Which of 12 crystals that contain zinc has a Debye temperature of 260.7 K, within 20.0 K? To answer this, we calculate the Debye temperature of one candidate after another with SevenNet-0 in SevenNet. Earlier calculations provide the volume per atom for every candidate. These values are collected below.

| candidate | structure | volume per atom (Å³) |
|---|---|---|
| MgZnSi4O10 | Amm2 | 9.79 |
| ZnCd2TeSeS | Pmn2_1 | 28.43 |
| Mg3ZnS2O2 | Cmmm | 14.09 |
| ZnSnSbAs | I2_12_12_1 | 29.19 |
| ZnCd6Hg3Te8Se2 | C2 | 34.49 |
| Sc2ZnO4 | spinel | 12.28 |
| Zn6TeSeS4 | P3m1 | 22.24 |
| ZnGaAgSe3 | Cm | 25.16 |
| Mg4ZnO5 | R-3m | 9.75 |
| ZnO | wurtzite | 12.41 |
| Zn3W | Cu3Au type | 14.48 |
| ZnPdO2 | Pmna | 12.68 |

Among crystals that contain zinc, a larger volume per atom has mostly gone together with a lower Debye temperature in earlier results. We use this tendency to choose among the candidates. The first calculation, for ZnCd2TeSeS, yields a Debye temperature of 180.2 K. Since the value is too low, the next candidate should have a smaller volume per atom. We choose ZnGaAgSe3 (25.16 Å³), which gives 188.7 K. Too low a value calls for a smaller volume per atom. The next candidate is Zn6TeSeS4, at 22.24 Å³, and it yields 268.4 K. The value is within the tolerance of the target, and this crystal is the one sought.